**Tuning the pressure of Cd (diamond) through the volume per atom**

At which volume per atom does the pressure of Cd (diamond) reach 1.4 GPa, within 0.1 GPa? Calculations with RPBE in the unnamed plane-wave code are used to find out. Calculations are available only at 37.352, 39.05, 42.445, 44.143 and 45.841 Å³.

At 39.05 Å³, the starting point, the result is 0.8 GPa. The current result is too low, and a smaller volume means a higher pressure. This points to 37.352 Å³ as the next setting. The run there gives 1.4 GPa. The search ends here, after two runs. The result is within the tolerance.